Runs with PBE in CP2K are used to find the biaxial strain in the (0001) plane that brings the volume per atom of Ge (P6_3/mmc) to 25.96 Å³, within 0.09 Å³. The choice is limited to 0, +1.5, +3 and +4.5 %, since runs are possible only there.

Starting at 0 %, the value is 24.05 Å³. So far the result is too low, and stretching a crystal usually gives it more volume. The search therefore continues with +1.5 %, giving 24.64 Å³.

The last two runs, joined by a straight line, point to about +4.9 %. At +4.5 %, the nearest available setting, the value is 25.92 Å³. That is close enough to 25.96 Å³. The search needed three runs in all.